I looked for the biaxial strain in the (001) plane that gives Mg3Zn3Cd2O8 (Cm) a mean nearest-neighbour distance of 1.9814 Å, allowing 0.0009 Å either way. The calculations use r2SCAN in VASP 6.6.1. The available runs cover -1.6, -0.8, 0, +0.8 and +1.6 % and nothing in between.

I start at 0 % and get 1.9905 Å. With the value too high, I used what is known from physics: stretching a crystal usually moves its atoms apart. That pointed me to -0.8 %, and the run gave 1.9861 Å. Drawing a straight line through the last two results puts the target at about -1.65 %. At -1.6 %, the nearest setting I can use, the result is 1.9813 Å. This lies close enough to the target of 1.9814 Å, and I stopped after three runs.